# Selection by density among crystals that contain vanadium

The density of 13 crystals that contain vanadium is calculated one candidate at a time, with rSCAN in GPAW 26.7.0, until one comes within 0.2 g/cm³ of 5.7 g/cm³. The following table gives the known mean atomic mass of every candidate.

```
candidate             mean atomic mass (u)
NbV2N3 (P-6)                         39.47
V3Ga (Pm-3n)                         55.64
V2GeC (R3m)                          46.63
VPd3 (Cu3Au type)                    92.55
VSi2 (P6_422)                        35.70
VGa2 (P6_422)                        63.46
VCr (CsCl type)                      51.47
VFeSb (half-Heusler)                 76.18
VNiSi (half-Heusler)                 45.91
VMoGe4 (Pmc2_1)                      72.90
VFeP (half-Heusler)                  45.92
VRe (CsCl type)                     118.58
VZn3 (Cu3Au type)                    61.77
```

For crystals that contain vanadium, a higher mean atomic mass has in earlier results usually been accompanied by a higher density. The next candidate was selected accordingly.

For the first candidate, VSi2, the density comes out as 4.7 g/cm³. To raise the result, a candidate with a higher mean atomic mass is selected: VNiSi (45.91 u), giving 5.7 g/cm³. Its value lies within the tolerance, and it is thus the crystal sought.